# Finding the share of La replaced by Y that gives La2O3 (P-3m1) a chosen lattice parameter c

The goal is to find the share of La replaced by Y that gives La2O3 (P-3m1) a lattice parameter c of 6.002 Å, within 0.010 Å. Calculations with r2SCAN in the unnamed plane-wave code are used for this. Runs are possible only at the following settings: 0, 25, 50, 75 and 100 %.

I started at 0 %. This gives 6.126 Å. A value above the target at the end of the range leaves only one direction open. The run with 25 % comes next and gives 6.049 Å. The last two runs define a straight line. This line reaches the target at roughly 40 %. The run at the nearest setting, 50 %, gives 6.006 Å. The target of 6.002 Å is met within the tolerance. The search took three runs.

The next table summarizes the runs. Each row is one run, in the order it was made.

```
share replaced (%),c (Å)
0,6.126
25,6.049
50,6.006
```